# Screening crystals that contain iridium for a given maximum zone-centre phonon frequency without LO shift

Calculations with MACE-MPA-0 in MACE search 8 crystals that contain iridium for a maximum zone-centre phonon frequency without LO shift of 495.70 cm⁻¹, within 20.00 cm⁻¹. One candidate is calculated at a time. The table below gives the known mean atomic mass of every candidate.

```
candidate    structure  mean atomic mass (u)
PdIrRu2Si2       P-6m2                    93
Ta2Co3IrRu2       C2/m                   117
HfIr2WO8          Pmmm                    73
PtIrSiGe        Pmn2_1                   122
Co2PtIrSi4          Pm                    77
SrCd2IrO6        Fm-3m                    60
Ca2Ir2O5        P4/mmm                    61
PdPt2IrSi4          Pm                   100
```

For crystals that contain iridium, earlier results link a higher mean atomic mass with a lower maximum zone-centre phonon frequency without LO shift in most cases. The choice of the next candidate followed this rule. The search starts with HfIr2WO8. The result is 718.56 cm⁻¹. This is too high. A crystal with a higher mean atomic mass is next. This is PdIrRu2Si2, with a mean atomic mass of 93 u. It gives 353.72 cm⁻¹. This is too low. A crystal with a lower mean atomic mass is next. This is Co2PtIrSi4, with a mean atomic mass of 77 u. It gives 400.29 cm⁻¹. Of the values computed in three runs, the one for Co2PtIrSi4 (400.29 cm⁻¹) came closest. By those results and the search rule, the wanted crystal should have a mean atomic mass between 73 u and 77 u. No untried candidate falls there, so the search ends without a result.